## Tuning the volume per atom of CdHgTeS (Pmm2) by biaxial strain in the (001) plane

The task is to locate the biaxial strain in the (001) plane at which CdHgTeS (Pmm2) reaches a volume per atom of 30.921 Å³, with a tolerance of 0.020 Å³. Calculations were done with PBE in GPAW. Runs are available only at -1, -0.5, 0, +0.5 and +1 %.

A first calculation at 0 % returns 31.024 Å³. Current result: too high. It is known that stretching a crystal usually gives it more volume. That points to -0.5 %, which gives 30.933 Å³. That is within tolerance of the target, so the search stops here.